Let us find the biaxial strain in the (100) plane at which GaCuSe2 (Pmn2_1) reaches a mean nearest-neighbour distance of 2.3653 Å, to within 0.0020 Å. We try settings one at a time, calculating each with UPET at the PET-MAD-S 1.6 level. For this exercise, a calculation can be done at -1, 0, +1 and +2 %, but not in between or beyond these values.

Our first try is at 0 %, and it comes out at 2.3760 Å.

With the result too high, we use a piece of physics: stretching a crystal usually moves its atoms apart. That puts the next setting at -1 %, and the calculation gives 2.3653 Å.

We are within the tolerance now, and the search stops.